Target: a film height of 6.89 Å for ScSbTeSeS (single layer), within 0.01 Å. Setting: biaxial strain in its plane. Method: PET-OMAD-S in UPET 0.3.1. Calculations are available only at -1, 0, +1 and +2 %.

At 0 %, the result is 6.81 Å.

Too low so far. With one run, the way is unclear. We test +1 %, which gives 6.73 Å.

A linear estimate from the last two runs gives about −1.0 %. We run at −1 %, the closest setting, and obtain 6.89 Å.

The target is reached within the tolerance. In total, three runs were made.